Calculations with PBE in CP2K 2026.2 are used to find, among 13 films that contain lithium, a crystal whose ionisation energy equals 6.5 eV to within 0.2 eV. Only one candidate is calculated at a time. The crystal structures were relaxed beforehand with PBEsol. The candidates are listed below together with their band gap, taken from earlier calculations.

| candidate | crystal structure | film | band gap (eV) |
|---|---|---|---|
| Li3P(10-10) | P6_3/mmc | 7.3 Å | 0.485 |
| LiAlS2(11-20) | P3m1 | 5.6 Å | 2.869 |
| LiCrPBr(11-20) | P3m1 | 5.3 Å | 0.363 |
| LiInO2(100) | I4_1/amd | 10.8 Å | 1.899 |
| Li2BrCl(11-20) | P3m1 | 16.0 Å | 5.213 |
| NaLiAl2O4(010) | C2/m | 5.7 Å | 3.579 |
| Li2ScInO4(100) | I-4m2 | 6.4 Å | 2.613 |
| LiMgN(101) | – | 12 Å, Li at the surface | 1.320 |
| RbNaLi2O2(100) | Pmn2_1 | 6.9 Å | 1.480 |
| Li4BrCl3(010) | C2/m | 5.5 Å | 4.288 |
| LiGeBO4(100) | I-4 | 9.0 Å | 3.343 |
| Li3Bi(0001) | P6_3/mmc | 4.2 Å | 0.955 |
| Li2ZrN2(10-11) | P-3m1 | 10.0 Å | 1.296 |

Among films that contain lithium, earlier results indicate that the ionisation energy is mostly higher where the band gap is larger. This trend was used in selecting candidates.

A first calculation is performed for Li3P(10-10) and yields an ionisation energy of 3.9 eV. This result is too low, so a crystal with a larger band gap is taken next: LiAlS2(11-20), with a band gap of 2.869 eV. It gives 6.4 eV. This crystal is thus the one sought, and no further candidates were calculated. In total, two runs were made.